Searching among crystals of three elements for a target transverse speed of sound

Which of 11 crystals of three elements has a transverse speed of sound of 1.681 km/s, to within 0.080 km/s? To answer this, the transverse speed of sound is calculated with PET-OMat-S in UPET for one candidate at a time.

For each candidate, the volume per atom has been determined in earlier calculations. These values are collected below.

```
candidate	structure	volume per atom (Å³)
MgHgS2	P-4m2	24.9
NbAl6W	Cmmm	15.6
TaVO4	P-42_1m	11.5
ZrAgGe2	P4/nmm	18.4
NbWMo2	Heusler	16.4
EuPbTe2	R-3m	35.8
ZrNbSi2	Pmc2_1	16.6
Ta3RuO8	Cmmm	11.8
Ti2CoCu	P4/nmm	13.9
Ni3Cu5Pt2	C2/m	12.3
TaSi4C5	P3m1	11.2
```

Earlier results for crystals of three elements show that those with a larger volume per atom mostly have a lower transverse speed of sound, and this guides the choice of candidates.

The search begins with TaVO4, whose transverse speed of sound is calculated to be 3.498 km/s.

The result lies above the target. A candidate with a larger volume per atom is therefore selected, namely MgHgS2, at 24.9 Å³, and its calculation yields 1.908 km/s.

This result is too high, so a crystal with a larger volume per atom is taken next: EuPbTe2, with a volume per atom of 35.8 Å³. It gives 1.647 km/s.

This crystal thus satisfies the criterion, and the search ends here.